To find the biaxial strain in the (001) plane that gives GaAlP2 (P-4m2) a minimum direct gap of 1.486 eV (within 0.010 eV), we ran a series of LDA calculations in SIESTA 5.4.2. Only the settings -1, 0, +1 and +2 % can be used here, so any value in between has to be judged from these runs.

Run 1 is at 0 % and yields 1.552 eV. Too high. One run is not enough to know which way to go, so the next run is at +2 %. It gives 1.375 eV.

Drawing a straight line through the last two results, the target falls at about +0.7 %. The nearest setting we can use is +1 %. It gives 1.479 eV. This falls inside the tolerance, so no further runs are needed. In total the search took three runs.

All of the runs discussed so far are summarised below, in the order in which they were performed.

```
strain (%)	minimum direct gap (eV)
0	1.552
2	1.375
1	1.479
```